The target is a mean nearest-neighbour distance of 2.7151 Å for Ga2InBi2Sb (P3m1), with a tolerance of 0.0009 Å. The biaxial strain in the (0001) plane is varied between runs, each calculated with r2SCAN+D3(BJ) in VASP. At settings other than -0.75, 0, +0.75 and +1.5 %, no runs could be done.

The calculation at 0 % serves as a starting point and gives 2.7208 Å.

It is known that stretching a crystal usually moves its atoms apart. With the current value too high, the search therefore moves to -0.75 %, where the result is 2.7154 Å. The result therefore agrees with the target of 2.7151 Å within the tolerance, and no further run is needed.